Which of 10 crystals of space group P3m1 has an elastic constant C13 of 86.9 GPa, within 3.0 GPa, was determined by calculating the elastic constant C13 of the candidates one by one with SevenNet-0 in SevenNet. Values of the mean nearest-neighbour distance are available from earlier calculations for all candidates and are collected in the following table.

```
candidate	mean nearest-neighbour distance (Å)
GeSnCO	2.124
GaIn2Sb3	2.788
Si5SnC6	1.916
Mg4Zn3NiO8	1.991
YAl4BN6	1.847
Al3NiCu	2.442
YInN2	2.223
Si2Ge3Sn3	2.562
Cd6TeSe5	2.703
BeNiO2	1.719
```

Candidates were selected with the help of earlier results for crystals of space group P3m1, which show that a larger mean nearest-neighbour distance mostly coincides with a lower elastic constant C13.

Initially, Si2Ge3Sn3 was calculated, and its elastic constant C13 was found to be 37.0 GPa. This result is too low, so a crystal with a smaller mean nearest-neighbour distance was chosen next: Mg4Zn3NiO8, whose mean nearest-neighbour distance is 1.991 Å. It gave 86.4 GPa. This crystal is therefore the one that was sought, and the search was ended.